For Ba2ZrTiO6 (P4/mmm), the task is to tune the biaxial strain in the (001) plane until the mean nearest-neighbour distance is 2.192 Å to within 0.001 Å. The calculations were done with PBE in VASP. For reference, the setup only allows runs at -0.75, 0, +0.75 and +1.5 %.

I started at +0.75 % and got 2.209 Å. As the value is too high and stretching a crystal usually moves its atoms apart, the search shifts to -0.75 %. That run gave 2.191 Å. That sits within the tolerance of the target, so no further runs are needed. Total: two runs.